## Finding the biaxial strain in the plane normal to [001] that gives Ga2O3 (corundum) a set volume per atom

At which biaxial strain in the plane normal to [001] does the volume per atom of Ga2O3 (corundum) come to 10.17 Å³, within 0.02 Å³? We find out with PBE in the unnamed code. We restrict the search to the settings we can compute, which are 0, +0.75, +2.25 and +3 %.

Run one uses 0 % and yields 10.06 Å³.

Here stretching a crystal usually gives it more volume. Our result is too low, so +2.25 % is the sensible next step. It yields 10.36 Å³.

We draw a straight line through the last two results. It hits the target near +0.82 %. We run at +0.75 %, the closest setting, and get 10.16 Å³.

The search ends here. +0.75 % gives 10.16 Å³, which meets the target of 10.17 Å³.